Among 12 crystals that contain nitrogen, one is to be found whose density of states near the Fermi level equals 0.222 states/eV per atom within a tolerance of 0.030 states/eV per atom. The candidates are calculated one after another, with LDA in Quantum ESPRESSO 7.5. All structures used here had been relaxed beforehand, with PBE+D3(BJ).

The mean atomic mass of each candidate is already known and is listed below.

```
candidate  structure  mean atomic mass (u)
TaMoBr2N2      P-6m2                 77.45
Al2B2SbN3       P3m1                 29.92
B4SbN3          Pmm2                 25.88
Al2B2PN3        P3m1                 18.57
TaMoI2N2       P-6m2                 93.12
ZnGeN2         P-6m2                 41.51
B2SbN           Cmm2                 39.35
HfPbPN           R3m                107.67
InB3PN3         P3m1                 27.53
Al4As2PN        Pmm2                 37.84
ZnSiN2         P-6m2                 30.37
B4AsN3          Pmm2                 20.02
```

Earlier results for crystals that contain nitrogen show a tendency for a higher mean atomic mass to go with a higher density of states near the Fermi level, and this tendency guides the search.

The first candidate chosen is Al2B2PN3. Its density of states near the Fermi level is calculated as 0.072 states/eV per atom. Since the result falls short of the target, the next candidate should have a higher mean atomic mass. Al4As2PN is chosen (37.84 u), and 0.205 states/eV per atom is obtained. This crystal is therefore the one sought, and the search is ended.